Question: which of 13 crystals that contain bismuth reaches a band gap of 0.995 eV, within 0.070 eV? I answer it one calculation at a time, with r2SCAN in GPAW. All structures had been relaxed with r2SCAN+D3(BJ) first.

The mean atomic mass is known in advance for all candidates:

| candidate | structure | mean atomic mass (u) |
|---|---|---|
| SiGeBi2Te6 | P31m | 128 |
| GeBiTe3 | P-31m | 133 |
| BiSbSe3 | R3m | 114 |
| Bi2Se2ICl | Pmn2_1 | 123 |
| Bi3Sb3Se4S2 | P3m1 | 114 |
| AgBiSCl2 | Cmcm | 84 |
| Bi2Te3 | R-3m | 160 |
| Bi2IClO2 | Pmn2_1 | 102 |
| Bi2S2ICl | Pmn2_1 | 107 |
| CuBiSCl2 | Cmcm | 75 |
| SiBiTe3 | P-31m | 124 |
| Bi2Se3 | R-3m | 131 |
| BiSbTe2Se | P2/m | 133 |

Earlier results for crystals that contain bismuth show that those with a higher mean atomic mass mostly have a smaller band gap. I use this to choose candidates.

1. I begin with Bi2Se2ICl and get a band gap of 1.792 eV.
2. The result is above the target, so the next pick has a higher mean atomic mass. That is Bi2Te3, with 160 u, and it gives 0.665 eV.
3. Below target. The next choice is GeBiTe3, with a lower mean atomic mass of 133 u, giving 0.507 eV.
4. The result for GeBiTe3 moved away from the target, against the rule of thumb. So the mean atomic mass is not all that counts. I continue. With the value below the target, SiBiTe3 is chosen for its lower mean atomic mass of 124 u. Its result is 0.962 eV.

That is the crystal sought. I needed four runs to find it.